At which biaxial strain in the (111) plane does the volume per atom of HfPtSi (half-Heusler) reach 18.638 Å³, to within 0.030 Å³? Calculations with PBEsol in VASP answer the question. The available runs cover -1.5, -0.75, 0, +0.75 and +1.5 % and nothing in between.

Starting from -1.5 %, the calculation gives 18.009 Å³. The value so far is too low. Since stretching a crystal usually gives it more volume, the next setting to try is 0 %, which gives 18.326 Å³. Treating the change between the last two runs as linear, we expect the target near +1.48 %. The run at +1.5 %, the nearest available, gives 18.659 Å³. With the target reached within the tolerance, no further runs are needed. In total the search took three runs.